The question addressed here is which biaxial strain in the (001) plane yields a density of 5.46 g/cm³ for MnZnTe2 (P-4m2), within 0.01 g/cm³. It is answered by PBEsol calculations in VASP 6.6.1. Only the settings -1.5, -0.75, 0, +0.75 and +1.5 % could be sampled in the runs.

A first run at -0.75 % gives 5.52 g/cm³.

The last value was found to be too high. This points to the side of +0.75 %, because stretching a crystal usually lowers its density, and a value of 5.46 g/cm³ was obtained with that setting. Since the deviation from 5.46 g/cm³ is within the tolerance, this setting was accepted and the search was terminated after two runs.